## Finding the strain along [001] under uniaxial stress at which Ga2O3 (C2/m) has the desired density

At what strain along [001] under uniaxial stress does the density of Ga2O3 (C2/m) reach 5.739 g/cm³, within 0.006 g/cm³? This is determined by calculations with MACE-MPA-0 in MACE. The runs are restricted to the settings -2.4, -1.2, 0, +1.2 and +2.4 %. Intermediate values cannot be computed.

At 0 %, the first calculation yields 5.696 g/cm³. It is known that stretching a crystal usually lowers its density. With the current value too low, this points to -1.2 % as the next setting, which gives 5.725 g/cm³. The last step went the right way but not far enough, so the next run is at -2.4 %. It gives 5.756 g/cm³. Result: no setting found. The target (5.739 g/cm³) lies between the values from -2.4 % and -1.2 %, two neighbouring settings, and both miss the tolerance. The closest value is 5.725 g/cm³, from -1.2 %. A linear estimate between them gives about -1.7 %.